We look among 11 films with (100) faces that contain silicon for one with an ionisation energy of 4.15 eV, within 0.10 eV. The ionisation energy is calculated for one candidate at a time, with PBEsol in VASP. Known values of mean nearest-neighbour distance from earlier calculations:

| candidate | crystal structure | film | mean nearest-neighbour distance (Å) |
|---|---|---|---|
| SnSiO4(100) | Pmn2_1 | 7.4 Å | 1.82 |
| SiGeSn2O8(100) | Cmm2 | 9.6 Å | 1.85 |
| LaTaSi2O8(100) | I-4m2 | 3.4 Å | 1.73 |
| Si4SnC(100) | Imm2 | 3.6 Å | 2.09 |
| ScNbSi2(100) | Pmn2_1 | 3.7 Å | 2.51 |
| HfSiO4(100) | P4/nbm | 7.5 Å | 1.74 |
| MgSiN2(100) | Pna2_1 | 10.6 Å | 1.78 |
| TiSiO4(100) | Cmmm | 9.4 Å | 1.78 |
| SiGeN2O(100) | – | 10 Å, N at the surface | 1.68 |
| Y2Si3N4O3(100) | P-42_1m | 3.8 Å | 1.78 |
| Si2Ge2SnC(100) | Imm2 | 3.8 Å | 2.05 |

This trend holds for films with (100) faces that contain silicon in earlier results: a larger mean nearest-neighbour distance mostly means a lower ionisation energy. It guides the next choice.

A first calculation, for Si4SnC(100), gives 5.08 eV. Too high, so a crystal with a larger mean nearest-neighbour distance is tried: ScNbSi2(100), at 2.51 Å, which gives 4.15 eV. The result is close enough to 4.15 eV, so this is the crystal looked for.